The task is to find, among 14 elemental crystals, a crystal with a Young's modulus of 69.48 GPa, within 10.00 GPa. Each candidate is calculated in turn with PBE in the unnamed code.

Here is the mean nearest-neighbour distance of each candidate, as found in earlier calculations.

| candidate | mean nearest-neighbour distance (Å) |
|---|---|
| Al (fcc) | 2.857 |
| Fe (bcc) | 2.453 |
| Cr (bcc) | 2.466 |
| Bi (R-3m) | 3.107 |
| Sn (Pm-3m) | 3.089 |
| Ta (bcc) | 2.874 |
| Sr (fcc) | 4.261 |
| Sr (bcc) | 4.119 |
| Rh (Fd-3m) | 2.666 |
| Ir (fcc) | 2.738 |
| Ca (I4/mmm) | 3.899 |
| Ba (bcc) | 4.346 |
| Rh (fcc) | 2.708 |
| Pd (hcp) | 2.767 |

In earlier results for elemental crystals, mean nearest-neighbour distance and Young's modulus mostly move in opposite directions: a larger mean nearest-neighbour distance tends to mean a lower Young's modulus.

Our first calculation is for Rh (fcc), and it gives a Young's modulus of 388.22 GPa. We need to come down, so we try a larger mean nearest-neighbour distance: Sr (bcc) at 4.119 Å, which gives 15.90 GPa. A linear estimate from the last two results points to a mean nearest-neighbour distance near 3.916 Å. Among those left, Ca is closest with 3.899 Å, and its result is 20.96 GPa. Too low. We move to Bi, whose mean nearest-neighbour distance is smaller at 3.107 Å, and get 30.55 GPa. With the result below the target, the next choice is Ta, which has a smaller mean nearest-neighbour distance of 2.874 Å. Its result is 182.97 GPa. A straight line through the last two results puts the target at a mean nearest-neighbour distance of about 3.047 Å. Of the crystals left, Sn comes nearest, at 3.089 Å, and gives 35.00 GPa. After six runs, the search ends without a match. Judging by the results so far and the rule that guided the search, the crystal we want should have a mean nearest-neighbour distance between 2.874 Å and 3.089 Å, but none of the untried candidates falls in that range. The closest result came from Sn, at 35.00 GPa.